The aim here is to find the pressure at which CdZnS2 (P-4m2) attains a minimum direct gap of 2.54 eV, to within 0.01 eV. The answer comes from calculations with HSE06@PBE, run in GPAW. Relaxation of the crystal structures preceded these calculations and was carried out with PBEsol. Within this study, a crystal can be computed at 0, 0.5, 1 and 2 GPa only.

Starting at 0 GPa gives a value of 2.52 eV. The search began at the very edge of the available settings, and that first result fell short. The next step was therefore 0.5 GPa, and it produced 2.54 eV. The value is acceptably close to 2.54 eV, and no further runs are required.